This section seeks, among 12 crystals that contain molybdenum, a crystal whose longitudinal speed of sound equals 6.02 km/s to within 0.08 km/s, with each candidate calculated in turn using PET-OMat-S as implemented in UPET. The table below gives the mean nearest-neighbour distance of the candidates, taken from earlier calculations.

| candidate | structure | mean nearest-neighbour distance (Å) |
|---|---|---|
| ZrTiMo2O8 | C222 | 2.00 |
| PtIrWMo | Pmm2 | 2.75 |
| ZrMnOsMo | I-4m2 | 2.73 |
| Cd6Mo | Fm-3m | 3.01 |
| Ta5Mo3 | R32 | 2.67 |
| TaReMoP3 | Amm2 | 2.47 |
| W2MoC3 | P-6m2 | 2.21 |
| MgFeCuMo | P4mm | 2.61 |
| TiCu4Mo | F-43m | 2.56 |
| TaNbMo2P4 | Pmm2 | 2.49 |
| FeCoPtMo | P4/nmm | 2.63 |
| VCo4Mo | C2/m | 2.51 |

Earlier results for crystals that contain molybdenum show that those with a larger mean nearest-neighbour distance mostly have a lower longitudinal speed of sound, and this trend guides the choice of candidates.

The first crystal calculated is TiCu4Mo, which gives 5.23 km/s.

The result lies below the target, so the next candidate should have a smaller mean nearest-neighbour distance. This is TaReMoP3, whose mean nearest-neighbour distance is 2.47 Å, and it yields 5.97 km/s.

This is accordingly the crystal that the search set out to find.